Finding the share of Mo replaced by Pb at which WMo (CsCl type) reaches a given lattice parameter a

The target is a lattice parameter a of 3.1464 Å for WMo (CsCl type), within 0.0030 Å, and the setting to find is the share of Mo replaced by Pb. The runs used MS0 in VASP 6.6.1. Runs are possible only at 0, 6.25, 12.5 and 25 %.

I started at 12.5 %, which gives 3.1740 Å. The value lies above the target. To learn which way to go, a second run was made at 6.25 %, giving 3.1615 Å. Right direction, too short a step. Going further, to 0 %, gives 3.1467 Å. That is within the tolerance of the target, so the search ends here.

For reference, the full list of runs, oldest first:

| share replaced (%) | a (Å) |
|---|---|
| 12.5 | 3.1740 |
| 6.25 | 3.1615 |
| 0 | 3.1467 |